The aim is to find which of 12 crystals that contain molybdenum has an elastic constant C13 of 33.65 GPa, within 6.00 GPa, calculating one candidate at a time with PET-OMat-S in UPET. From earlier calculations, volume per atom is already known for each candidate:

```
candidate  structure  volume per atom (Å³)
Cr2WMoN2        P4mm                 10.68
Ni2Mo         I4/mmm                 12.41
Li2ZrMoO6         R3                 11.00
Mo3PC2           R32                 11.84
TiTaMo          P3m1                 16.88
TaWMo2N2        P4mm                 12.33
ZrHfMo4N6       P3m1                 10.73
HfWMoC2          R3m                 12.72
LaMo2B2       I4/mmm                 15.99
ZrMoN2         P-3m1                 11.19
MoSiGe          I4mm                 14.45
TiMoHN           R3m                  9.34
```

Guiding the choice is a rule from earlier results for crystals that contain molybdenum: as volume per atom rises, elastic constant C13 mostly falls. The first candidate is Cr2WMoN2, with an elastic constant C13 of 152.97 GPa. Too high. Next is MoSiGe, whose volume per atom of 14.45 Å³ is larger, with a result of 81.39 GPa. Since the result is above the target, LaMo2B2 is chosen next for its larger volume per atom of 15.99 Å³. Its result is 36.24 GPa. That matches 33.65 GPa closely enough, so the search stops after three runs.